In this exercise we ask at which pressure the volume per atom of NaScO2 (R-3m) reaches 11.780 Å³, within 0.040 Å³. We answer the question with PET-OMat-S calculations in UPET. The set of possible settings is fixed: runs can be made at 0, 2, 4 and 8 GPa, but not at any other value.

The first calculation, at 0 GPa, yields 12.024 Å³.

Since the value is too high and pressure lowers the volume per atom, there is no need to test settings on the other side. The next run, at 2 GPa, produces 11.791 Å³.

This meets the target of 11.780 Å³ within the tolerance, and the search is complete.